The task is to find the pressure at which the density of Al2Ga2B3As7 (I-4m2) reaches 4.89 g/cm³, within 0.02 g/cm³. We answer this with PET-OMat-S calculations in UPET. The available settings are 0, 2.5, 5 and 10 GPa. Nothing in between can be computed.

We start at 10 GPa and get 5.10 g/cm³. The result so far is too high. Since pressure raises the density, the next run uses 2.5 GPa, which gives 4.76 g/cm³. The linear estimate from the last two runs is about 5.4 GPa. At 5 GPa, the nearest available setting, we get 4.88 g/cm³. This value is close enough to the target, and we stop after three runs.

The table below lists every run described above, in the order in which it was made.

```
pressure (GPa)  density (g/cm³)
10                         5.10
2.5                        4.76
5                          4.88
```